Among 9 crystals of space group I-42d, one with a band gap of 2.070 eV within 0.060 eV is sought. The calculations use TASK in GPAW 26.7.0, one candidate at a time. Before these calculations, all structures were relaxed with PBEsol. The table gives the known mean atomic mass of every candidate.

```
candidate	mean atomic mass (u)
InCuTe2	108.4
AlAgS2	49.7
In2AsP	83.9
AlAgO2	41.7
CuBS2	34.6
CuInS2	60.6
ZnSnP2	61.5
CdSnAs2	95.2
InAgSe2	95.2
```

Guiding the choice is a rule from earlier results for crystals of space group I-42d: as mean atomic mass rises, band gap mostly falls.

The search begins with AlAgS2, which gives 3.535 eV. Since the result is too high, CdSnAs2 is chosen next for its higher mean atomic mass of 95.2 u, and it gives 0.397 eV. Too low. Next is CuInS2, whose mean atomic mass of 60.6 u is lower, with a result of 0.882 eV. With three runs completed, the search comes to an end without finding the wanted crystal. Both the results and the rule behind the search point to a mean atomic mass between 49.7 u and 60.6 u. Among the candidates not yet computed, none has a value in that interval. The best result remains CuInS2's, with 0.882 eV.